The minimum direct gap of WMoSe2S2 (P3m1) as a function of the biaxial strain in the (0001) plane

The question is this. At which biaxial strain in the (0001) plane does the minimum direct gap of WMoSe2S2 (P3m1) reach 1.24 eV, within 0.02 eV? Calculations with optB88-vdW in CP2K will answer it. Each structure had first been relaxed with a different method, PBE+D3(BJ). The choice of setting is limited. A run can be made at -2, -1, 0 and +1 % only.

The first setting is 0 %. It gives 1.01 eV.

The value is below the target. The direction to move is not yet known, so we try +1 %. The result is 0.90 eV.

A straight line through the two latest results suggests about -2.1 %. Since -2 % is the nearest setting, we run there. It gives 1.24 eV.

The result is close enough to 1.24 eV. The search is complete after three runs.

All runs are collected in the following table. They appear in the order of calculation.

| strain (%) | minimum direct gap (eV) |
|---|---|
| 0 | 1.01 |
| 1 | 0.90 |
| -2 | 1.24 |